Which of 8 crystals of space group P4mm that contain bromine has a density of 10.96 g/cm³, within 0.30 g/cm³? We calculated the density with MACE-MPA-0 in MACE, one candidate at a time.

The table lists the mean atomic mass of each candidate, which was already known.

```
candidate,mean atomic mass (u)
In2Tl2IBr2Cl,120
Ta4CBr,136
Nb4PBr,80
Ta4BrN,136
Ta4AsBr,146
Ta4PBr,139
InTlBrCl,109
InTlIBr,132
```

The choice of candidates followed a trend from earlier results for crystals of space group P4mm that contain bromine. In these, the mean atomic mass and the density mostly rise together.

In2Tl2IBr2Cl was calculated first. It gives 5.52 g/cm³.

To raise the result, we chose Ta4AsBr, whose mean atomic mass is higher (146 u). This gives 11.05 g/cm³.

The result lies within the tolerance. This crystal is the one sought for a target of 10.96 g/cm³, found after two runs.